Question: which of the 9 crystals of space group P-6m2 reaches a maximum zone-centre phonon frequency without LO shift of 190.28 cm⁻¹, within 20.00 cm⁻¹? It is answered by calculating one candidate at a time with PET-OMat-S in UPET.

Known in advance is the mean atomic mass of every candidate:

```
candidate,mean atomic mass (u)
Mn3Pt2Re3,139.20
GaAlN2,31.18
BaLu2Zr,144.62
Y2MgTe4,101.79
Co3Pt2Re3,140.70
Na6SiS,24.76
TiTa8AlC6,99.66
Ta2WN3,97.96
Zr3Hf2In,124.25
```

Earlier results for crystals of space group P-6m2 show that those with a higher mean atomic mass mostly have a lower maximum zone-centre phonon frequency without LO shift. This guides the choice of the next candidate.

Starting with Y2MgTe4, the result is 230.26 cm⁻¹. To bring the value down, Zr3Hf2In is taken next, since its mean atomic mass is higher (124.25 u). The result is 181.15 cm⁻¹. Result: Zr3Hf2In has the sought value, 181.15 cm⁻¹, found after two runs.